**Searching crystals of space group P4/nmm that contain lead for a target lattice parameter a**

We are looking among 10 crystals of space group P4/nmm that contain lead for one with a lattice parameter a of 4.31 Å, give or take 0.02 Å. Candidates are calculated one by one with PET-MAD-S 1.6 in UPET.

For reference, the known values of mean atomic mass are:

```
candidate  mean atomic mass (u)
PbIF                      117.7
PbClF                      87.2
PbBrF                     102.0
LiBe2GePb                  61.0
Pd2PbAs2                  114.0
ZrPdPb2                   153.0
ZrAuPb2                   175.6
ZrCuPb2                   142.3
Be2Ge2Pb                   74.1
YPt2PbP                   143.4
```

Earlier work on crystals of space group P4/nmm that contain lead gives a useful rule of thumb: higher mean atomic mass, mostly larger lattice parameter a. That is what steers the next pick. Our first run is on ZrPdPb2, which gives 4.45 Å. That is too high, so we move to a crystal with a lower mean atomic mass: PbIF, at 117.7 u. It gives 4.23 Å. Linear estimate from the last two results: a mean atomic mass of about 130.5 u. Among the candidates left, ZrCuPb2 is closest (142.3 u) and gives 4.34 Å. Summary of where the search ended: after three runs, the results and the guiding rule point to a mean atomic mass between 117.7 u and 142.3 u. None of the candidates we have not yet tried sits in that window. For reference, the nearest value we found was 4.34 Å, for ZrCuPb2.